## Value of pressure giving a required minimum direct gap for MgF2 (rutile)

Sought: the pressure at which MgF2 (rutile) has a minimum direct gap of 13.00 eV, within 0.02 eV. Calculated with GLLB-SC in GPAW. All calculations used structures relaxed earlier with PBEsol. Calculations can be run at 0, 2, 4 and 6 GPa only.

The search starts at 0 GPa, with a result of 12.63 eV.

Because the first run, at the end of the range, already came out too low, the search moves to the remaining side and continues with 4 GPa: 12.88 eV.

By a straight line through the last two runs, the target lies near 5.9 GPa. At 6 GPa, the nearest available setting, the result is 13.00 eV.

That is close enough to the target, so the search stops here.

Each run described above appears in the following table, in chronological order.

| pressure (GPa) | minimum direct gap (eV) |
|---|---|
| 0 | 12.63 |
| 4 | 12.88 |
| 6 | 13.00 |